# Which of the crystals that contain oxygen has the wanted effective electron mass

We have 17 crystals that contain oxygen. We want one whose effective electron mass is 0.24 mₑ, give or take 0.04 mₑ. Candidates are calculated one by one with LDA in VASP.

The table shows the minimum direct gap for every candidate, taken from earlier calculations.

| candidate | minimum direct gap (eV) |
|---|---|
| TaAlSiGeO8 (I-4m2) | 4.13 |
| Pb3AsPO8 (R3m) | 3.19 |
| Ge2SnO6 (C222) | 2.62 |
| La2AlGaO6 (C2/m) | 3.98 |
| Hf3TiO8 (P-4m2) | 2.31 |
| MgSnO3 (R-3) | 3.10 |
| ZrGeO4 (I-4m2) | 3.54 |
| In2Si3O9 (P6_3/mcm) | 2.35 |
| WTeO6 (P4mm) | 1.43 |
| CaZnO2 (P-4m2) | 1.97 |
| Zn6SnO8 (Fm-3m) | 1.21 |
| Ba2ZrSnO6 (P4/mmm) | 3.77 |
| SrCaO2 (R-3m) | 3.35 |
| LiAlC2O6 (R-3) | 5.22 |
| YNbSiGeO8 (I-4m2) | 3.25 |
| HfSiGeSnO8 (I-4m2) | 2.46 |
| CaZn3O4 (C2/m) | 1.91 |

Among crystals that contain oxygen, a larger minimum direct gap mostly goes with a larger effective electron mass. We use this to choose the next candidate. Start with HfSiGeSnO8. The calculated effective electron mass is 0.35 mₑ. A smaller minimum direct gap should bring the value down. So we try In2Si3O9, at 2.35 eV. The result is 0.38 mₑ. The result for In2Si3O9 moved away from the target, against the rule of thumb. So the minimum direct gap is not all that counts. We carry on. A smaller minimum direct gap should bring the value down. So we try CaZn3O4, at 1.91 eV. The result is 0.24 mₑ. That matches 0.24 mₑ. The search ends after three runs.